Adjusting share of Y replaced by Sc to reach a target density in YB2 (P6/mmm)

The question is at which share of Y replaced by Sc the density of YB2 (P6/mmm) reaches 4.121 g/cm³, within 0.070 g/cm³. Calculations with MACE-MPA-0 in MACE 0.3.16 are used to answer it. Calculations could be carried out only at the following settings: 0, 25, 50, 75 and 100 %.

The first run, at 25 %, gave 4.811 g/cm³. As the value is too high and the direction is not yet known, a second point was calculated at 75 %. The result was 4.101 g/cm³.

The result agrees with the target of 4.121 g/cm³ within the tolerance, so no further runs are needed. The search took two runs. Exactly 4.121 g/cm³ would correspond to approximately 73.6 %, by interpolation between the runs.